Which of 13 crystals that contain indium has a band gap of 1.4 eV, within 0.1 eV? We calculate the band gap one candidate at a time with LDA in VASP. Earlier calculations give the mean nearest-neighbour distance of each candidate:

```json
[
  {"candidate": "Ga3In2Bi2As3 (R3m)", "mean nearest-neighbour distance (Å)": 2.58},
  {"candidate": "LaIn2 (P6_3/mmc)", "mean nearest-neighbour distance (Å)": 3.02},
  {"candidate": "InHO2 (Pa-3)", "mean nearest-neighbour distance (Å)": 1.45},
  {"candidate": "Li2Zn2InSb (R3m)", "mean nearest-neighbour distance (Å)": 2.68},
  {"candidate": "ScIn5N6 (P31m)", "mean nearest-neighbour distance (Å)": 2.11},
  {"candidate": "InAg3 (Cu3Au type)", "mean nearest-neighbour distance (Å)": 2.89},
  {"candidate": "NaInW2O8 (P2)", "mean nearest-neighbour distance (Å)": 1.90},
  {"candidate": "In2SbN (P3m1)", "mean nearest-neighbour distance (Å)": 2.32},
  {"candidate": "Ga2In2SbAs3 (Pmm2)", "mean nearest-neighbour distance (Å)": 2.52},
  {"candidate": "AlIn3P4 (P3m1)", "mean nearest-neighbour distance (Å)": 2.46},
  {"candidate": "ZnIn2O4 (spinel)", "mean nearest-neighbour distance (Å)": 2.04},
  {"candidate": "AlIn3Sb4 (P-43m)", "mean nearest-neighbour distance (Å)": 2.72},
  {"candidate": "TaInO4 (P2/c)", "mean nearest-neighbour distance (Å)": 1.96}
]
```

The choice of the next candidate follows a trend seen in earlier results for crystals that contain indium: a larger mean nearest-neighbour distance mostly accompanies a smaller band gap.

The first candidate is Li2Zn2InSb, with a band gap of 0.0 eV. This is too low, so a crystal with a smaller mean nearest-neighbour distance follows: ScIn5N6, with 2.11 Å. It gives 0.8 eV. To raise the result, the search moves to a smaller mean nearest-neighbour distance with NaInW2O8 (1.90 Å), which gives 3.0 eV. The last two results, joined by a straight line, point to a mean nearest-neighbour distance of roughly 2.05 Å. ZnIn2O4, with 2.04 Å, is nearest among those left and returns 1.4 eV. This is the crystal sought, and the search ends after four runs.